Finding a crystal with the right density of states near the Fermi level among crystals that contain titanium

We have 10 crystals that contain titanium, and we want the one whose density of states near the Fermi level comes to 0.6 states/eV per atom, give or take 0.1 states/eV per atom. Each candidate gets its own r2SCAN calculation in the unnamed code.

Each candidate's mean nearest-neighbour distance is already known from earlier calculations, and the table collects them:

```
candidate,structure,mean nearest-neighbour distance (Å)
TiCoCu,Imma,2.4817
HfTiN,Pmn2_1,2.1358
TiTa3Ru2,P4/mmm,2.7460
TiMoSi4,P4/mmm,2.6156
TiTaWC,P-6m2,2.3202
Ti2Nb,Cmcm,2.7588
TiNbN2,R-3m,2.1380
TiC,WC type,2.2102
TiTaMo2,P4mm,2.7334
Ti2AsC,R-3m,2.2905
```

For crystals that contain titanium, earlier results suggest that a larger mean nearest-neighbour distance mostly goes with a higher density of states near the Fermi level. That tells us which candidate to try.

First up is TiCoCu, with a density of states near the Fermi level of 0.9 states/eV per atom.

The result exceeds the target, so a smaller mean nearest-neighbour distance is needed. TiC has 2.2102 Å and gives 0.2 states/eV per atom.

Linearly, the last two results point to a mean nearest-neighbour distance near 2.3653 Å. The closest candidate still open is TiTaWC at 2.3202 Å, which gives 0.8 states/eV per atom.

A straight line through the two latest results crosses the target at a mean nearest-neighbour distance of about 2.2835 Å. So we pick Ti2AsC, with 2.2905 Å, and get 0.6 states/eV per atom.

So this crystal is the one we wanted, and we are done.